## Searching crystals of space group Cmm2 for a wanted bulk modulus

Among 12 crystals of space group Cmm2, the task is to find one with a bulk modulus of 99.7 GPa, within 8.0 GPa. Candidates were run with PET-OMat-S in UPET, one by one. The table lists the formation energy of the candidates, as obtained in earlier calculations.

```
candidate      formation energy (eV/atom)
NaSc3HgSb2As2                     −0.4072
Fe7NiB4                           −0.2916
TaCuAg2Te2S2                      −0.4272
TaAg3Te2S2                        −0.4000
MnCo7                              0.0331
Ni5Ir3                             0.0089
WMoSi2Ge2                         −0.1838
Al2Ga2Sb3P                        −0.1943
AlGa3P2N2                         −0.3802
Ca2MgCdI2N2                       −0.7162
Cu5Ir3                             0.1004
Ni3Rh5                             0.0401
```

Earlier results for crystals of space group Cmm2 show that those with a higher formation energy mostly have a higher bulk modulus. This guides the choice of the next candidate. A first calculation for Ni5Ir3 yields a bulk modulus of 243.1 GPa. Too high, so we looked for a lower formation energy. The choice is TaAg3Te2S2, whose formation energy is −0.4000 eV/atom, and the result is 21.0 GPa. A straight line through the last two results puts the target at a formation energy of about −0.2551 eV/atom. Of the crystals left, Fe7NiB4 comes nearest (−0.2916 eV/atom), and it gives 231.1 GPa. A linear estimate from the last two results points to a formation energy near −0.3594 eV/atom. The closest remaining candidate is AlGa3P2N2, at −0.3802 eV/atom, which yields 106.7 GPa. This crystal is the one we were looking for, so the search stops here.